The strain along [001] under uniaxial stress at which CuO (P4_2/mmc) attains a given maximum zone-centre phonon frequency without LO shift

For CuO (P4_2/mmc), the aim is a maximum zone-centre phonon frequency without LO shift of 489.13 cm⁻¹, within 2.00 cm⁻¹, by adjusting the strain along [001] under uniaxial stress. Each run is calculated with PBE in VASP. Calculations are available only at -1.2, 0, +1.2 and +2.4 %.

The search starts at 0 %, which gives 522.21 cm⁻¹. With the value too high and only one run so far, a second run at +2.4 % is needed. It yields 488.74 cm⁻¹.

This is close enough to the target, and two runs suffice. Interpolation between the runs puts exactly 489.13 cm⁻¹ at about +2.37 %.